Finding the biaxial strain in the (0001) plane at which GaS (P6_3/mmc) reaches a target mean nearest-neighbour distance

To locate the biaxial strain in the (0001) plane at which GaS (P6_3/mmc) attains a mean nearest-neighbour distance of 2.3481 Å within 0.0010 Å, we performed PBE+D3(BJ) calculations in GPAW 26.7.0 at several settings. Runs are available at -2.25, -1.5, -0.75 and 0 % and at no other setting.

We begin at -1.5 %, where the calculation yields 2.3406 Å. As the current result is too low and stretching a crystal usually moves its atoms apart, the search continues on the side this indicates, with 0 %. That run gives 2.3550 Å. Drawing a straight line through the two most recent results, we estimate that the target is reached near -0.72 %. We therefore run at -0.75 %, the closest available setting, and obtain 2.3477 Å. The target of 2.3481 Å is thus met within the tolerance, which concludes the search.